### On the biaxial strain in its plane at which WMoS4 (single layer) attains a prescribed film height

For WMoS4 (single layer), the aim is a film height of 3.16 Å, within 0.01 Å, and the quantity to be varied is the biaxial strain in its plane. The calculations were carried out at the LDA level in SIESTA 5.4.2. Calculations are, however, available only at -2, -1, 0, +1 and +2 %, so the answer must be drawn from these settings alone.

At +1 %, the calculation yields 3.11 Å. The value falls short of the target. Since one run alone does not reveal the direction of change, a further calculation is performed at 0 %, yielding 3.13 Å. The change was in the right sense but too small, and −2 %, beyond the last setting, is tried next. This yields 3.18 Å. A linear estimate from the last two points places the target near −1.2 %, so the next run is at −1 %, the closest setting available. It gives 3.16 Å. As this is within the tolerance of the target, the search is complete, having required four runs in all.